Screening crystals that contain oxygen by density

The aim was to find, among 11 crystals that contain oxygen, one whose density is 4.635 g/cm³ to within 0.200 g/cm³, calculating candidates one after another with PBEsol in VASP. The mean atomic mass, already known for every candidate, is listed below.

| candidate | structure | mean atomic mass (u) |
|---|---|---|
| Li2HfO3 | Immm | 40 |
| CaRu2PbO6 | R3m | 55 |
| Na2TaNbO6 | R-3 | 42 |
| LuSiO | R-3m | 73 |
| Ca3VO4 | Pm-3m | 29 |
| YAlO3 | Pnma | 33 |
| SnPbO3 | I4/mcm | 75 |
| MnPb2O4 | I4/mmm | 76 |
| TlMo2BiO6 | Pmm2 | 70 |
| CrO2 | Pbcn | 28 |
| Mg2GeO4 | I-42d | 26 |

The choice is guided by earlier results for crystals that contain oxygen, in which a higher mean atomic mass mostly came with a higher density.

1. A first calculation for Mg2GeO4 yields a density of 3.638 g/cm³.
2. As this falls short of the target, we moved to YAlO3, a crystal with a higher mean atomic mass (33 u), which gives 5.373 g/cm³.
3. Joining the last two results by a straight line suggests a mean atomic mass of roughly 30 u. The closest remaining candidate is Ca3VO4, at 29 u, which yields 3.917 g/cm³.

Taken together, the results so far and the rule guiding the search place the wanted crystal at a mean atomic mass between 29 u and 33 u, but none of the remaining untried candidates falls in that range. The closest result was that of Ca3VO4, at 3.917 g/cm³, so the search ends here after three runs without a match.